For BaSrSeO (P4/mmm), the pressure is sought at which a mean nearest-neighbour distance of 2.897 Å is obtained, with a tolerance of 0.004 Å. All runs were carried out with vdW-DF-C09 in SIESTA. The settings accessible to the calculations are restricted to 0, 2, 4 and 6 GPa.

The search is started at 0 GPa, which yields 2.927 Å. It is known that pressure usually brings the atoms closer together. With the value so far too high, 4 GPa was therefore calculated next, giving 2.870 Å. Assuming a linear dependence between the last two points, the target would be reached at about 2.1 GPa. At 2 GPa, the nearest setting available, 2.897 Å is obtained. The target value, 2.897 Å, is thus reached within the tolerance, and the search was stopped.